Among 12 crystals of three elements, we look for a bulk modulus of 41 GPa within 8 GPa, running MACE-MPA-0 calculations in MACE for one candidate at a time. For each candidate, the volume per atom is already known from earlier calculations:

| candidate | volume per atom (Å³) |
|---|---|
| NiPtMo (Imm2) | 14.0 |
| SiSn3O8 (C2) | 13.4 |
| InAuS2 (R-3m) | 24.8 |
| FeTeS (P2_1/c) | 16.5 |
| B6P5N (P31m) | 11.2 |
| MgVO3 (Cmcm) | 14.6 |
| MnCd3S4 (Pmm2) | 25.2 |
| Co2NiIr (P3m1) | 12.1 |
| Ta2SiC (Pmm2) | 14.5 |
| Al4NiCu (C2/m) | 13.9 |
| ZrTaSi2 (Pmc2_1) | 16.5 |
| Mn2TeSe (P-4m2) | 29.6 |

Among crystals of three elements, a larger volume per atom mostly goes with a lower bulk modulus, according to earlier results. The search uses this to pick candidates. First we calculate SiSn3O8 and obtain 99 GPa. The result is too high, so we move to a crystal with a larger volume per atom: FeTeS, with 16.5 Å³. It gives 93 GPa. To bring the value down, we take InAuS2, a crystal with a larger volume per atom of 24.8 Å³. The result is 63 GPa. The last value lies above the target, so the next candidate needs a larger volume per atom. We choose MnCd3S4 (25.2 Å³), which gives 52 GPa. Too high. We therefore turn to Mn2TeSe, whose volume per atom is larger at 29.6 Å³, and obtain 42 GPa. This crystal meets the criterion, and the search closes.